A crystal with an effective hole mass of 1.76 mₑ, within 0.10 mₑ, was searched for among 10 crystals of three elements. To this end, the effective hole mass was computed with SIESTA, using AM05, for one candidate at a time. The crystal structures had been relaxed beforehand with PBEsol. The band gap of each candidate, as known from earlier calculations, is listed in the following table.

```
candidate,band gap (eV)
NaAgBr2 (P4/mmm),1.0
Y5GaN6 (P-6m2),1.0
Sr3ReH7 (P6_3/mmc),1.1
VAlC2 (R3m),0.8
AlInO3 (R-3c),2.1
LaScO3 (P-3m1),3.0
AlGaO3 (R32),3.9
LaYO3 (P-3m1),3.9
SiGeO4 (P-42_1m),2.6
ScNiSb (half-Heusler),0.3
```

Among crystals of three elements, a larger band gap has been found in earlier results to go mostly with a larger effective hole mass, and the selection was guided accordingly.

A value of 3.59 mₑ was obtained for the first candidate, LaScO3. Since the value exceeded the target, AlInO3, with a smaller band gap of 2.1 eV, was calculated next, yielding 1.73 mₑ. Since this result lies within the tolerance, the search was concluded with this crystal.